Here we have 13 crystals of space group Imm2, and we look for one with a volume per atom of 25.1 Å³, within 1.0 Å³. The volume per atom is calculated for one candidate at a time with PBE in the unnamed plane-wave code.

The mean atomic mass is already known for every candidate. Here it is:

| candidate | mean atomic mass (u) |
|---|---|
| YScAl2O6 | 28 |
| CsAlBrF2 | 56 |
| CdHg4TeSe4 | 136 |
| Ga2InAs3 | 80 |
| SrTi2PbO6 | 49 |
| Cs3Rb2Ca2As3 | 87 |
| Cd5Se4S | 91 |
| ScTaNb2Re2 | 131 |
| Hf3TiN4 | 80 |
| InBiTeS2 | 103 |
| BaRu2SnO6 | 55 |
| Sc3AlGaN5 | 30 |
| MgZn2O3 | 34 |

Earlier results tell us something useful about crystals of space group Imm2: when the mean atomic mass is higher, the volume per atom is mostly larger as well. This guides which candidate we pick.

We start with YScAl2O6. Its volume per atom comes out as 10.1 Å³. Too low. So we look for a higher mean atomic mass and choose Ga2InAs3, at 80 u. Its result is 25.6 Å³. This crystal meets the target of 25.1 Å³, so no more candidates need to be checked. In total the search took two runs.